## YAlGa2N4 (Pm): strain along [100] under uniaxial stress needed for a given uniaxial stress

Goal: find the strain along [100] under uniaxial stress at which the uniaxial stress of YAlGa2N4 (Pm) reaches −1.32 GPa, within 0.30 GPa. Calculated with PET-OMat-S in UPET. The available settings are -1.6, -0.8, +0.8 and +1.6 %. Nothing in between can be run.

Run 1, at +0.8 %, gives 1.39 GPa.

−1.6 % is next, because more stretching needs more tensile stress and the value so far is too high. It gives −2.83 GPa.

From a straight line through the last two results: about −0.74 %. Nearest setting, −0.8 %, gives −1.43 GPa.

Close enough to −1.32 GPa. Search done after three runs.